Here, 10 crystals of space group P-1 are candidates, and the task is to find one whose band gap is 4.5 eV, within 0.2 eV. Band gap is calculated for each in turn with HSE06@PBE in GPAW. All calculations start from structures relaxed with PBEsol. For every candidate, the mean atomic mass is known in advance:

| candidate | mean atomic mass (u) |
|---|---|
| Al2SiO5 | 20.26 |
| La3GeI5 | 124.87 |
| BaCdAs2O7 | 46.51 |
| YNbO4 | 40.97 |
| SrCaMg2O8 | 25.36 |
| Ba2LaRuO6 | 61.06 |
| KLi4NbO5 | 21.80 |
| La3CI5 | 118.14 |
| La3SiI5 | 119.92 |
| Si2GeSnO8 | 31.29 |

Guiding the choice here is a trend from earlier results for crystals of space group P-1, in which a higher mean atomic mass mostly comes with a smaller band gap.

The first candidate is Ba2LaRuO6, with a band gap of 2.1 eV. Since the result is too low, Al2SiO5 is chosen for its lower mean atomic mass (20.26 u). It gives 7.6 eV. The last two results, joined by a straight line, suggest a mean atomic mass near 43.26 u. Next is YNbO4 (40.97 u), the closest remaining, with 5.3 eV. A straight line through the last two results puts the target at a mean atomic mass of about 48.17 u. Of those left, BaCdAs2O7 comes nearest (46.51 u), and it gives 4.4 eV. Here the result falls within the tolerance, identifying this crystal as the one looked for.